Searching crystals of space group P-4m2 that contain silicon for a wanted volume per atom

This entry follows a search among 12 crystals of space group P-4m2 that contain silicon for a volume per atom of 19.93 Å³, to within 0.40 Å³. Each candidate was calculated in turn with PBE in VASP.

For each candidate the mean atomic mass is already known. It is listed here.

| candidate | mean atomic mass (u) |
|---|---|
| V4Si3Sb5 | 74.74 |
| Pr4Fe3RuSi4 | 78.72 |
| Si3C | 24.07 |
| Si7C | 26.08 |
| Si3Ge | 39.22 |
| ZrHfSi2O8 | 37.82 |
| Li4Hf2SiGeO10 | 35.86 |
| Mn4Si3Sb5 | 76.07 |
| SiSnC2 | 42.70 |
| Li4Ti2SiGeO10 | 21.34 |
| Nd2MnIr3Si4 | 103.24 |
| Li4Zr2SiGeO10 | 26.16 |

The choice is guided by earlier results for crystals of space group P-4m2 that contain silicon. In these, crystals with a higher mean atomic mass mostly also have a larger volume per atom.

1. A first calculation for Li4Ti2SiGeO10 yields a volume per atom of 10.85 Å³.
2. Too low, so we looked for a higher mean atomic mass. The choice is Pr4Fe3RuSi4, whose mean atomic mass is 78.72 u, and the result is 19.91 Å³.

That matches the target of 19.93 Å³, and the search ends with this crystal.